For ZrTi3O8 (Cm), runs with SevenNet-0+D3(BJ) in SevenNet 0.13.0 were used to locate the share of O replaced by S that gives a volume per atom of 19.48 Å³ ± 0.08 Å³. Calculations are available only at the following settings: 0, 12.5, 50, 87.5 and 100 %.

The run at 50 %, the first of the series, gives 18.64 Å³. The value is lower than required. A second run, at 12.5 %, is needed to see which way it changes, and it gives 13.26 Å³. The last step moved away from the target, so the next run is made on the other side, at 100 %. It gives 19.71 Å³. As 50 % and 100 % give values on either side of the target, the next run is at 87.5 %, with a result of 19.52 Å³. The result is close enough to 19.48 Å³, so no further runs are needed. The search took four runs.